Which of 12 crystals of space group C2/m comes to a volume per atom of 25.38 Å³, within 0.60 Å³, is found by calculating the candidates one after another with PBE in CP2K. We already know the mean atomic mass of all candidates. The table lists it.

| candidate | mean atomic mass (u) |
|---|---|
| Cd5SeS4 | 76.93 |
| Ta2H | 120.97 |
| K2LaAlTe4 | 94.31 |
| Mg4SiSnO8 | 26.57 |
| TaNbN2 | 75.47 |
| NiH4Cl2O2 | 18.40 |
| Zr2Ti3N5 | 39.61 |
| BaHf2O5 | 71.79 |
| Ge4SeS3 | 58.21 |
| Zr2Si3Sb | 64.74 |
| Ge4Sn3Se7 | 85.67 |
| TiNb3Se8 | 79.86 |

Previous results for crystals of space group C2/m point to a pattern. Those with a higher mean atomic mass tend to have a larger volume per atom, and this pattern steers the search. We start with Zr2Ti3N5. Its volume per atom is 10.78 Å³. This is too low, so the next candidate should have a higher mean atomic mass: Ge4Sn3Se7, with 85.67 u. It gives 25.16 Å³. The target of 25.38 Å³ has now been reached closely enough, and this crystal ends the search after two runs.